Aim of this series: pick out, from 10 crystals with the zinc-blende structure, a crystal with a Grüneisen parameter of 0.534 within 0.010, calculating one candidate at a time with PBEsol in Quantum ESPRESSO. Values of bulk modulus from earlier calculations, one per candidate:

| candidate | bulk modulus (GPa) |
|---|---|
| AlN | 200.9 |
| SnC | 135.0 |
| TiN | 215.9 |
| InN | 136.0 |
| GePb | 41.8 |
| MgTe | 36.4 |
| GeC | 185.6 |
| AlAs | 72.4 |
| MgS | 57.1 |
| GaN | 187.5 |

Guide for the choice: in earlier results for crystals with the zinc-blende structure, those with a higher bulk modulus mostly also had a larger Grüneisen parameter.

The search began with GaN. Result: 0.837.

To bring the value down toward the target, a lower bulk modulus was tried: AlAs, at 72.4 GPa, which gave 0.536.

Its result lay within the tolerance, so this was the crystal looked for. The search ended after two runs.